One at a time, 9 crystals that contain scandium are calculated with PBEsol in the unnamed code until one has a bulk modulus of 62 GPa, within 6 GPa.

From earlier calculations, the candidates have the following values of volume per atom.

| candidate | structure | volume per atom (Å³) |
|---|---|---|
| ScIn3 | Cu3Au type | 22.055 |
| Sc2Zn4FeGe2 | I4/mmm | 16.411 |
| ScAlCu2SeS3 | P1 | 19.701 |
| Sc4Al3InN8 | P2/m | 10.368 |
| ScBr2Cl | Pm | 31.121 |
| YSc2In2N5 | C2/m | 12.344 |
| Sc4AlRu3 | Im-3m | 16.517 |
| MgScCu2 | Heusler | 15.677 |
| Sc5GaN6 | C2/m | 10.890 |

In earlier results for crystals that contain scandium, the bulk modulus was mostly lower where the volume per atom was larger. This rule, limited to crystals that contain scandium, informs the selection.

1. The first candidate is Sc5GaN6, with a bulk modulus of 213 GPa.
2. Since the value is too high, ScIn3 is chosen for its larger volume per atom of 22.055 Å³. Its result is 66 GPa.

This is the crystal in question, and the search ends.